Tuning the volume per atom of Al4InSb5 (R3m) by pressure

Here the pressure is varied until the calculated volume per atom of Al4InSb5 (R3m) lies within 0.080 Å³ of 30.095 Å³. All runs use r2SCAN in VASP. No runs can be made between the listed settings, which are 0, 1, 2 and 3 GPa.

Starting at 3 GPa, the workflow obtains 29.114 Å³. The latest result is too low. The next setting is taken from the side indicated by the fact that pressure lowers the volume per atom, so the search proceeds to 2 GPa, where the value is 29.572 Å³. Following a straight line through the previous two runs, the target should lie near 0.9 GPa. The nearest setting that can be used is 1 GPa, and it yields 30.070 Å³. This result lies within the tolerance around the target of 30.095 Å³, so the search stops here after three runs.